# Finding the strain along [010] under uniaxial stress that gives Ti3MoN2 (Imm2) a chosen transverse strain

The task is to find the strain along [010] under uniaxial stress that brings the transverse strain of Ti3MoN2 (Imm2) to 0.163 %, within 0.040 %. Each run is an LDA calculation in CP2K. Runs are available only at -1.5, -0.75, +0.75 and +1.5 %.

At −1.5 %, the first run yields 0.360 %. At this point the value is too high. A known fact helps here: a crystal that is stretched in one direction usually shrinks across it. It points the search toward +0.75 %. The value for +0.75 % is −0.176 %. Fitting a straight line to the last two runs gives about −0.67 %. So the next run is at −0.75 %. It gives 0.178 %. The target was 0.163 %. This result lies within the tolerance, so we stop after three runs.